It is asked at which strain along [1-100] under uniaxial stress the minimum direct gap of Si (P6_3/mmc) reaches 0.833 eV, within 0.007 eV. The question is answered by calculations with PBEsol in VASP 6.6.1. The settings open to calculation are restricted to -0.5, 0, +0.5 and +1 %.

The starting point is 0 %, for which 0.967 eV is found. The value obtained is too high. To establish which way to go, a further run is carried out at +1 %, which yields 0.838 eV. Since this falls within the tolerance, the search is complete, two runs having been made.